The band gap of KTaO3 (cubic perovskite) depends on the biaxial strain in the (001) plane. Using SCAN in GPAW 26.7.0, we search for the setting that brings it to 2.622 eV, within 0.004 eV. Before the present calculations, all structures were relaxed with r2SCAN. Runs are available at -3.6, -2.4, -1.2 and 0 % and at no other settings.

The run at 0 % serves as a starting point and gives 2.559 eV.

An extreme setting was tried first. Its result falls short of the target, which leaves settings on one side only. Next: −2.4 %, with 2.620 eV.

With this value the target of 2.622 eV is met within the tolerance, and the search is finished.